Finding a crystal with a chosen effective hole mass among crystals that contain germanium

Goal: an effective hole mass of 1.0 mₑ, within 0.1 mₑ, among 12 crystals that contain germanium. Method: GLLB-SC in GPAW 26.7.0, applied to one candidate after another. The atomic positions and cells had already been relaxed with rev-vdW-DF2.

The band gap of every candidate is known from earlier calculations. Here they are.

| candidate | structure | band gap (eV) |
|---|---|---|
| Ge2BiSb3Te8 | Cm | 0.392 |
| GeBi3SbS7 | P3m1 | 1.169 |
| CdGeSn2O4 | Cm | 1.895 |
| GeSnBi4Te8 | C2/m | 0.810 |
| CdGe2I6 | P-3m1 | 2.820 |
| Ge3PbTeSe2S | Pm | 0.401 |
| Ge3PbTe3S | Pm | 0.814 |
| GeSiO3 | R-3 | 4.683 |
| GeSnBi4S8 | C2/m | 1.186 |
| MgGeO2 | Pnma | 2.418 |
| Ge4SeS3 | R3m | 0.582 |
| GeBi3SbSe7 | P3m1 | 0.622 |

Among crystals that contain germanium, a larger band gap mostly goes with a larger effective hole mass. Earlier results show this. It guides which candidate to try next.

The first candidate is Ge4SeS3. Its effective hole mass comes out as 0.2 mₑ.

Too low. The next choice is CdGe2I6, whose band gap is larger, at 2.820 eV. Its result is 1.2 mₑ.

Drawing a straight line through the last two results gives about 2.372 eV for the band gap. Of those left, MgGeO2 (2.418 eV) is nearest: 1.0 mₑ.

This is the crystal we were looking for. Its result matches the target, 1.0 mₑ.